## Biaxial strain in the (11-20) plane as a control on the density of TaNbC2 (P-6m2)

For TaNbC2 (P-6m2), the question is which biaxial strain in the (11-20) plane yields a density of 10.827 g/cm³ within 0.040 g/cm³. Calculations with PBE, carried out in GPAW 26.7.0, provide the answer. No settings other than -2.4, -1.2, 0, +1.2 and +2.4 % were considered in the runs.

The search opens with a run at 0 %, which gives 10.664 g/cm³. The current value is too low, and the physics offers a clear guide here: stretching a crystal usually lowers its density. Following this, the search turns to −1.2 %, where the value is 10.844 g/cm³. The value falls within the tolerance, and the search stops here, having used two runs. To reach exactly 10.827 g/cm³, an interpolation between the runs suggests a setting of about −1.09 %.